Locating the pressure at which Ga4CdNiBi4 (C222) attains a prescribed lattice parameter a

Calculations with PBEsol in GPAW are used to determine the pressure at which Ga4CdNiBi4 (C222) attains a lattice parameter a of 6.3622 Å, to within 0.0080 Å. The search is confined to the settings 0, 1.5, 3 and 4.5 GPa, since these are the only ones at which a run can be made.

Starting at 3 GPa, one obtains 6.4018 Å.
It is known that pressure usually shortens the lattice parameters. With the current value too high, this fixes the side on which the search must continue, and the run with 4.5 GPa returned 6.3584 Å.
This meets the target 6.3622 Å within the tolerance, which concludes the search after two runs.
An interpolation between the runs places the point of exactly 6.3622 Å at about 4.37 GPa.